Search over 10 crystals that contain gallium for a mean nearest-neighbour distance of 2.0019 Å, within 0.0100 Å. Method: PBE+U. Program: VASP. One candidate per run.

The table lists the mean atomic mass of all candidates, known beforehand.

| candidate | structure | mean atomic mass (u) |
|---|---|---|
| ScGaCu2O4 | P-3m1 | 38.2 |
| GaCuS2 | P3m1 | 49.3 |
| GaCuO2 | P3m1 | 41.3 |
| AlGaCu2O4 | P-3m1 | 36.0 |
| AlGaFe4O8 | F-43m | 32.0 |
| CrGaO3 | R3c | 33.9 |
| GaInCu2O4 | P-3m1 | 47.0 |
| Ga2InCuO4 | P-6m2 | 47.7 |
| GaCuSeS | Cc | 61.1 |
| GaFe2O4 | spinel | 35.1 |

The choice follows a trend seen in earlier results for crystals that contain gallium. There, a higher mean atomic mass mostly means a larger mean nearest-neighbour distance.

The first candidate is GaInCu2O4. Its mean nearest-neighbour distance is 1.9178 Å. This is too low. The next candidate is GaCuS2, whose mean atomic mass is higher, at 49.3 u. It gives 2.2727 Å. A linear estimate from the last two results gives a mean atomic mass of about 47.5 u. The nearest candidate left is Ga2InCuO4 (47.7 u). Result: 1.9963 Å. That matches 2.0019 Å. Search done after three runs.